We seek, among 11 point defects in crystals that contain nitrogen, a crystal with a substitution energy of 5.38 eV. A deviation of 0.30 eV is accepted. Each candidate is calculated separately with PBEsol, using VASP 6.6.1.

The table below gives the change in volume per atom of each candidate, taken from earlier calculations.

```
candidate    crystal structure                      defect  change in volume (%)
TaMo3N4                  P-6m2  Ti-doped, cell of 32 atoms                -0.821
LuSc3N4                   R-3m  Ca-doped, cell of 32 atoms                 1.621
Sc3Ta3Al2N2               Amm2  Zn-doped, cell of 30 atoms                -0.421
TaMoN                   P4/nmm   O-doped, cell of 24 atoms                 0.220
NbMo3N4                  P-6m2  Zr-doped, cell of 32 atoms                 0.786
BC2N                      Pmm2   S-doped, cell of 32 atoms                 5.989
Ti2N                  I4_1/amd   P-doped, cell of 30 atoms                 3.960
ZrHf5N6                   P2/m  As-doped, cell of 24 atoms                 5.623
Al2Ga3N5                    Cm  Sn-doped, cell of 30 atoms                 3.606
W2MoN3                   P-6m2  Ti-doped, cell of 24 atoms                -0.689
Si2GeN4                     Pm  Fe-doped, cell of 28 atoms                 1.641
```

We draw on earlier results for point defects in crystals that contain nitrogen. In these, a larger change in volume per atom usually comes with a higher substitution energy. The search is guided accordingly.

The search starts with Ti-doped TaMo3N4, which gives -1.10 eV. This is too low. The next candidate should have a larger change in volume per atom. We take Sn-doped Al2Ga3N5, with a change in volume per atom of 3.606 %. It gives 4.81 eV. Drawing a straight line through the last two points, we expect the target at a change in volume per atom of roughly 4.033 %. We take P-doped Ti2N (3.960 %), the nearest remaining. The result is 3.79 eV. Against expectation, P-doped Ti2N moved away from the target. The change in volume per atom is a useful guide, but not a complete one. We proceed. To bring the value up, I turned to a crystal with a larger change in volume per atom. That was As-doped ZrHf5N6, at 5.623 %, which gave 5.29 eV. This crystal meets the requirement, and the search ends.